The question is which of 8 lead-doped crystals has a substitution energy of 1.53 eV, within 0.20 eV. Candidates were calculated one after another with PBEsol using VASP. Values of the change in volume per atom, obtained in earlier calculations, are available for all candidates and are listed below.

```
candidate   crystal structure                      defect  change in volume (%)
Al5Cu                   P-3m1  Pb-doped, cell of 24 atoms                  4.38
InBP2                     R3m  Pb-doped, cell of 28 atoms                 -0.02
TiH2                 fluorite  Pb-doped, cell of 24 atoms                  8.85
Ba4Bi3                  I-43d  Pb-doped, cell of 28 atoms                  0.12
AlGaO3                    R3c  Pb-doped, cell of 40 atoms                  4.98
In2Au2SnSb               Pmm2  Pb-doped, cell of 24 atoms                  1.12
YAl3               Cu3Au type  Pb-doped, cell of 32 atoms                  1.82
Sc3InN4                  R-3m  Pb-doped, cell of 32 atoms                  0.80
```

The selection was guided by earlier results for lead-doped crystals, in which a larger change in volume per atom is mostly accompanied by a higher substitution energy.

First, Pb-doped Sc3InN4 was calculated, yielding a substitution energy of 2.34 eV.

The target having been exceeded, Pb-doped InBP2 was chosen for its smaller change in volume per atom of -0.02 %. Its calculation gave 1.45 eV.

The search was accordingly concluded, this crystal being the one that was looked for.